**The pressure needed for a chosen mean nearest-neighbour distance in Ni2SnBi (P-6m2)**

Target: a mean nearest-neighbour distance of 2.4904 Å for Ni2SnBi (P-6m2), with a tolerance of 0.0040 Å. We vary the pressure and calculate each case with PBEsol in the unnamed code. The available runs are at 0, 4, 8 and 16 GPa only.

The first run, at 8 GPa, gives 2.5254 Å.

We are too high at the moment. We know that pressure usually brings the atoms closer together. That points to 16 GPa, which gives 2.4881 Å.

That lands within the tolerance around the target 2.4904 Å, and we stop.